We search 12 crystals that contain sulfur for a density of 7.963 g/cm³. The tolerance is 0.100 g/cm³. Candidates are calculated one at a time with r2SCAN in VASP. The table gives the known mean atomic mass of each candidate:

```
candidate	mean atomic mass (u)
ZnAg2SnS4 (I-42m)	66
Cd2Ag4GeSnS8 (Pm)	69
AlAgS2 (R-3m)	50
TiVW2S8 (Cmm2)	60
Cd2Hg2TeSeS2 (Amm2)	112
ZrHfTi2S8 (C222)	52
Zn4TeS3 (P3m1)	61
Cd2SeS (Pmc2_1)	84
Fe3SO6 (R3)	30
Pb6Te3Se2S (Cm)	151
Hg6PbS7 (R3m)	117
MgPb3S4 (R-3m)	97
```

Earlier results on crystals that contain sulfur help here. Where the mean atomic mass is higher, the density is mostly higher. The next candidate is chosen on this basis. We calculate Zn4TeS3 first. Its density is 4.648 g/cm³. The result is too low. Hg6PbS7 has a higher mean atomic mass, namely 117 u. It comes out at 7.099 g/cm³. The linear estimate from the last two results is a mean atomic mass of about 137 u. Among the remaining candidates, Pb6Te3Se2S is nearest, with 151 u. The result is 7.952 g/cm³. This is the crystal we wanted. No further candidates are needed.